The aim is to find the biaxial strain in the (001) plane at which Ag2GePbTe4 (Ama2) has a density of 6.629 g/cm³, to within 0.008 g/cm³. I use r2SCAN in VASP. I can run calculations only at the following settings: -2.4, -1.6, -0.8 and 0 %.

I start at -2.4 % and obtain 6.743 g/cm³. Result so far: too high. It is known that stretching a crystal usually lowers its density, which points to -1.6 %. That run gives 6.688 g/cm³.

Drawing a straight line through the last two results puts the target near -0.74 %. At -0.8 %, the nearest setting, I obtain 6.631 g/cm³. It matches the target of 6.629 g/cm³ within the tolerance. Search complete.

All runs from this brief appear below in the order in which they were made.

| strain (%) | density (g/cm³) |
|---|---|
| -2.4 | 6.743 |
| -1.6 | 6.688 |
| -0.8 | 6.631 |